### Searching crystals that contain silicon for a given density

Here 9 crystals that contain silicon are searched for a density of 6.241 g/cm³, within 0.200 g/cm³. SevenNet-0 runs in SevenNet 0.13.0 take them one after another. For all candidates, the mean atomic mass is available beforehand:

```
candidate   structure  mean atomic mass (u)
CoNiSi4          Imma                  38.3
HfSi2C3        P6_3mc                  45.1
CrSi2          P6_222                  36.1
NiRuSiGe         P4mm                  65.1
ZrSiO4         C222_1                  30.6
HfTiIn2Si2      P-3m1                  85.4
In2Si2O7         C2/m                  36.2
SiGe3O8          P3m1                  31.2
GdSiO            R-3m                  67.1
```

Earlier results for crystals that contain silicon show that a higher mean atomic mass mostly goes with a higher density. This guides the choice.

Starting with CrSi2 gives 5.035 g/cm³. The last result is below the target, so the search moves to a higher mean atomic mass. HfSi2C3, with 45.1 u, gives 6.184 g/cm³. With this result, the crystal sought is identified.